### Point defects in crystals that contain gallium screened by substitution energy

Among 12 point defects in crystals that contain gallium, a crystal with a substitution energy of 3.5 eV, within 0.1 eV, was sought. Candidates were calculated one after another with PBEsol in VASP.

Values of the change in volume per atom, taken from earlier calculations, were available for all candidates and are listed below.

\begin{tabular}{lrrr}
\hline
candidate & crystal structure & defect & change in volume (\%) \\
\hline
GaPbBO4 & Pnma & Si-doped, cell of 28 atoms & -5.24 \\
AlGa3PN3 & P3m1 & Cd-doped, cell of 32 atoms & 1.53 \\
Al2Ga3InN6 & P-4m2 & Cd-doped, cell of 48 atoms & 0.09 \\
Ti4AlGaC2 & P-6m2 & Si-doped, cell of 32 atoms & 3.36 \\
Al5GaAs6 & Pmm2 & P-doped, cell of 24 atoms & -0.98 \\
Ga4SiPb & R3m & Mg-doped, cell of 24 atoms & -1.37 \\
AlGaIn3P5 & R3m & Sb-doped, cell of 40 atoms & 1.55 \\
GaSb & zinc blende & Hg-doped, cell of 32 atoms & 0.35 \\
AlGa2As3 & P3m1 & Ge-doped, cell of 24 atoms & 0.17 \\
Al3Ga3PN5 & P3m1 & Zn-doped, cell of 36 atoms & 0.30 \\
Al4GaSb4P & R3m & Pb-doped, cell of 40 atoms & 1.75 \\
Ga3Pt5 & Cmmm & Si-doped, cell of 32 atoms & 0.24 \\
\hline
\end{tabular}

Since earlier results for point defects in crystals that contain gallium had mostly paired a larger change in volume per atom with a higher substitution energy, this relation was used to pick the next candidate.

The first candidate, Zn-doped Al3Ga3PN5, gave a substitution energy of 2.1 eV. This was too low, so a crystal with a larger change in volume per atom came next: Pb-doped Al4GaSb4P, with 1.75 %. It gave 0.9 eV. With Pb-doped Al4GaSb4P, the result went the wrong way despite the rule of thumb, which showed that the change in volume per atom alone did not settle the matter. The search was continued. A result that low called for a larger change in volume per atom. The next candidate, Si-doped Ti4AlGaC2, with a change in volume per atom of 3.36 %, gave 3.5 eV. This crystal was the one sought, and no further candidates were examined.